This memo sets out a search for the thickness of a film with (010) faces giving LiYO2 (P2_1/c) an electron affinity of 1.545 eV within 0.008 eV, using PBEsol calculations in Quantum ESPRESSO. Runs are limited to 6.1, 9.1, 12.2 and 15.2 Å, and no intermediate settings are available.

The first run, at 15.2 Å, gives 1.524 eV. The initial run was made at a limit of the range, and its value is below the target. With only one side left to explore, the next run is 9.1 Å. The result is 1.598 eV. With the target bracketed by 9.1 Å and 15.2 Å, the next run was made at 12.2 Å: 1.545 eV. This meets the target of 1.545 eV within tolerance. The search is complete after three runs.